Searching crystals with the zinc-blende structure for a target band gap

Among 10 crystals with the zinc-blende structure, we look for a crystal whose band gap equals 1.1 eV within 0.1 eV. Each candidate is calculated in turn with G0W0@r2SCAN in VASP. All crystal structures are relaxed beforehand with r2SCAN. Each candidate's mean atomic mass, known in advance, appears in the table below.

```
candidate  mean atomic mass (u)
CdSe                       95.7
ZnTe                       96.5
SiSn                       73.4
AlAs                       51.0
BeSe                       44.0
InP                        72.9
PbS                       119.6
MgSe                       51.6
MgO                        20.2
MgTe                       76.0
```

In earlier results for crystals with the zinc-blende structure, the band gap is mostly smaller where the mean atomic mass is higher. This guides which candidate we examine next.

The first candidate, InP, gives 1.3 eV. The value exceeds the target, and we choose MgTe, whose mean atomic mass is higher at 76.0 u. It gives 4.0 eV. With MgTe, the result moves the wrong way, against the rule of thumb. This means mean atomic mass does not account for everything, and we go on with the search. Being above the target, this points to a crystal with a higher mean atomic mass, and PbS, at 119.6 u, yields 1.2 eV. This crystal is the one sought, and the search ends.